For Sr3SiS (P3m1), the pressure is sought at which the mean nearest-neighbour distance comes to 2.9756 Å within 0.0030 Å. The runs use PET-OMAD-S in UPET. Calculations are available only at the following settings: 0, 1, 2 and 4 GPa.

Starting at 0 GPa, the value comes out as 3.0238 Å. It is known that pressure usually brings the atoms closer together. As the value is too high, the search moves to 2 GPa and obtains 2.9964 Å. By a linear estimate, the target lies at about 3.5 GPa. The next run uses the nearest available setting, 4 GPa, and gives 2.9737 Å. The value falls inside the tolerance around the target, 2.9756 Å, and the search ends.

The complete sequence of runs is summarised below.

| pressure (GPa) | mean nearest-neighbour distance (Å) |
|---|---|
| 0 | 3.0238 |
| 2 | 2.9964 |
| 4 | 2.9737 |